Our goal is an ionisation energy of 6.07 eV, within 0.10 eV, and the candidates are 9 films that contain oxygen. Each is calculated separately with r2SCAN using the unnamed code.

Before the search begins, it helps to recall the mean nearest-neighbour distance of each candidate, which earlier calculations have already provided. These values are given in the following table.

| candidate | crystal structure | film | mean nearest-neighbour distance (Å) |
|---|---|---|---|
| Sr2Ca2Bi2O(100) | Imm2 | 4.8 Å | 2.695 |
| TiSiO4(100) | Cmmm | 6.3 Å | 1.748 |
| SrNiO3(10-10) | P6_3mc | 13.9 Å | 2.006 |
| MgGeO3(0001) | R-3 | 4.6 Å | 1.890 |
| CoAs2O6(10-11) | P-31m | 6.1 Å | 1.799 |
| NbGaO4(010) | Cmmm | 13.4 Å | 1.940 |
| LiGeBO4(100) | I-4 | 4.5 Å | 1.563 |
| ZrO2(110) | P2_1/c | 10.9 Å | 2.044 |
| LaZnPO(100) | P4/nmm | 8.0 Å | 2.327 |

In earlier results for films that contain oxygen, a larger mean nearest-neighbour distance has mostly been accompanied by a lower ionisation energy. We use this trend to decide which of the candidates to examine.

1. The first candidate is LiGeBO4(100), and its ionisation energy comes out as 7.47 eV.
2. Because the last value is too high, the next candidate should have a larger mean nearest-neighbour distance. CoAs2O6(10-11), at 1.799 Å, is chosen and yields 6.77 eV.
3. Drawing a straight line through the two latest results, we expect the target near a mean nearest-neighbour distance of 2.035 Å. The closest remaining candidate is ZrO2(110) (2.044 Å), which yields 6.11 eV.

Because this result meets the target of 6.07 eV within the tolerance, this crystal is the one the search was after.